At which number of layers does the electron affinity of MoSe2 (P6_3/mmc) reach 4.34 eV, within 0.02 eV? We answer this with rev-vdW-DF2 calculations in VASP. Runs are restricted to 1, 2, 3 and 5 layers, and no other settings can be requested.

Starting at 2 layers, the result is 4.20 eV. This falls short of the target. A run at 5 layers is needed to see which way to go, and it yields 4.34 eV. That is close enough to the target of 4.34 eV, and no further runs are needed.